Among 9 crystals of space group P3m1 we look for a crystal whose elastic constant C33 is 29.84 GPa to within 4.00 GPa. Each candidate is calculated separately with MACE-MPA-0, using MACE 0.3.16. The mean nearest-neighbour distance of each candidate is known from earlier calculations and is listed below.

| candidate | mean nearest-neighbour distance (Å) |
|---|---|
| AlGa2P3 | 2.3842 |
| Sc2AlGaP4 | 2.4399 |
| AlB2Sb2P | 2.3032 |
| BeCdSeS | 2.3053 |
| Sr3SiS | 3.0464 |
| NbSi4Ge2C3 | 2.0981 |
| ZrHf2C2N | 2.2919 |
| In2Cu2Ag2Au3 | 2.7580 |
| Mn2BeSeS2 | 2.2701 |

For crystals of space group P3m1, earlier results suggest that a larger mean nearest-neighbour distance usually comes with a lower elastic constant C33, so the choice follows that trend. For Sc2AlGaP4, chosen first, the result is 105.07 GPa. Since the value exceeds the target, we turn to a crystal with a larger mean nearest-neighbour distance, In2Cu2Ag2Au3 (2.7580 Å). Its result is 140.06 GPa. The result for In2Cu2Ag2Au3 moved away from the target, contrary to the rule of thumb. The mean nearest-neighbour distance is therefore not all that determines the result. The search continues. A candidate with a larger mean nearest-neighbour distance should bring the value down. The next one is Sr3SiS, whose mean nearest-neighbour distance is 3.0464 Å, and it gives 29.18 GPa. With a result this close to 29.84 GPa, this crystal is the one looked for, and the search is complete.